For Mg4SiPbO8 (F-43m), which biaxial strain in the (111) plane gives a volume per atom of 11.443 Å³, within 0.020 Å³? Each run is a MACE-MPA-0 calculation in MACE. Only the following settings are available: 0, +1, +2 and +3 %.

A first calculation at +3 % yields 11.595 Å³. Because stretching a crystal usually gives it more volume and the current value is too high, the next setting to try is +2 %. This yields 11.445 Å³. The target was 11.443 Å³. This result is within the tolerance, so the search ends.